**Target transverse speed of sound within a set of crystals of space group R3m that contain nitrogen**

Among 8 crystals of space group R3m that contain nitrogen, one is sought whose transverse speed of sound equals 2.5 km/s to within 0.1 km/s. Calculations with PET-MAD-S 1.6 in UPET 0.3.1 are made for a single candidate at a time. For each candidate, the mean atomic mass is available in advance, as follows.

| candidate | mean atomic mass (u) |
|---|---|
| ZrMoCN | 53 |
| TaWCN | 98 |
| HfMoCN | 75 |
| ZrTi2MoN4 | 42 |
| TiMoCN | 42 |
| Al2GaIn2N5 | 42 |
| CaScAgN2 | 44 |
| HfTiSiN | 67 |

Among crystals of space group R3m that contain nitrogen, a higher mean atomic mass has mostly gone with a lower transverse speed of sound in earlier results. This trend is used to choose which candidate to try.

First to be calculated is TiMoCN, with a transverse speed of sound of 4.3 km/s. With the value above the target, a candidate with a higher mean atomic mass is needed, and HfMoCN (75 u) gives 3.3 km/s. This is too high, so a crystal with a higher mean atomic mass comes next: TaWCN, whose mean atomic mass is 98 u. It gives 2.5 km/s. That matches the target of 2.5 km/s to within tolerance, so this crystal is the one sought, found after three runs.